There are 9 crystals that contain zirconium to choose from. We want one with a minimum direct gap of 5.8 eV, give or take 0.1 eV. Each candidate is calculated in turn with rSCAN in Quantum ESPRESSO. Before these calculations, the structures had been relaxed with PBEsol. For each candidate, the table shows its known mean atomic mass.

```
candidate           mean atomic mass (u)
ZrHfSi2O8 (Pm)                      37.8
Li8ZrO6 (R-3)                       16.2
Sr2ZrHfO6 (Amm2)                    54.1
ZrO2 (P4_2/nmc)                     41.1
ZrO2 (fluorite)                     41.1
ZrTiSi2O8 (Pm)                      26.9
BaSrZr2O6 (P4/mmm)                  50.3
ZrS2 (P4_2/nmc)                     51.8
BaCaZr2O6 (P4/mmm)                  45.6
```

Earlier results give a useful hint, at least for crystals that contain zirconium. The mean atomic masses and minimum direct gaps mostly move in opposite directions. So a candidate with a higher mean atomic mass likely has a smaller minimum direct gap.

First up is BaSrZr2O6, with a minimum direct gap of 4.1 eV. Too low. ZrHfSi2O8 has a lower mean atomic mass, namely 37.8 u, so it comes next. It gives 5.6 eV. That falls short. Next is ZrTiSi2O8, whose mean atomic mass is lower at 26.9 u. The calculation yields 4.9 eV. ZrTiSi2O8 breaks the rule of thumb. Its result is further from the target. Other things besides the mean atomic mass matter. The search continues. To bring the value up, we need a lower mean atomic mass. Li8ZrO6 has 16.2 u and gives 5.8 eV. This is the crystal the search was looking for.